The aim is to identify one of 12 crystals of three elements with a minimum direct gap of 1.547 eV, accurate to 0.100 eV, and PBEsol calculations in ABINIT are carried out candidate by candidate. As a starting point, the formation energy of every candidate is available from earlier calculations, and these values are given in the following table.

```
candidate,formation energy (eV/atom)
VAlO4 (I4_1/a),-2.49
AlBN2 (Pmn2_1),-1.16
Zr3SiO8 (P-4m2),-3.03
Ru4Si3Ge (R3),-0.59
Li3PO4 (Pmn2_1),-2.47
LiInO2 (P4_12_12),-1.68
B3AsP2 (Cm),-0.29
TaAlO4 (C2/m),-3.03
B3PN2 (I-4m2),-0.62
GeSnO4 (Pnc2),-1.66
Ga4InP5 (I-4),-0.36
Sr2SnO4 (I4/mmm),-2.45
```

Earlier results for crystals of three elements point to a common trend: where the formation energy is higher, the minimum direct gap is mostly smaller. This relation guided the choice of candidates.

The first candidate is LiInO2, whose minimum direct gap comes out as 1.756 eV.

Too high a result leads next to AlBN2, whose formation energy of −1.16 eV/atom is higher, and the calculation gives 4.476 eV.

Contrary to the guiding rule, the result for AlBN2 lies further from the target, so factors other than the formation energy also play a part. Because the last value is too high, Ga4InP5 is chosen next for its higher formation energy of −0.36 eV/atom, yielding 1.496 eV.

As this result meets the target within the tolerance, this crystal is the one being looked for, and the search was complete after three runs.